**Maximum zone-centre phonon frequency without LO shift across crystals of space group P4/mmm: a targeted search**

Among 11 crystals of space group P4/mmm, one is sought whose maximum zone-centre phonon frequency without LO shift lies within 20.0 cm⁻¹ of 102.7 cm⁻¹. Each candidate is calculated in turn with LDA in SIESTA. The table below lists the volume per atom of each candidate, taken from earlier calculations.

```
candidate	volume per atom (Å³)
VPd	13.29
Ca2MgPN	17.87
Mn2FeNi	10.71
ScAlN2	9.71
InTlI2	33.83
ScBN2	8.92
Ca2MgSbN	19.66
Ta3Mo	16.57
Ge2SeS	20.55
ZnGa	15.62
Ca2MgAsN	18.36
```

The choice is guided by earlier results for crystals of space group P4/mmm: in most of them, a larger volume per atom is accompanied by a lower maximum zone-centre phonon frequency without LO shift. The first candidate is Ca2MgPN, and its maximum zone-centre phonon frequency without LO shift comes out at 613.8 cm⁻¹. Too high. Moving to a larger volume per atom, the search takes InTlI2, whose volume per atom is 33.83 Å³, and obtains 89.0 cm⁻¹. That identifies the crystal in question, and the search stops here.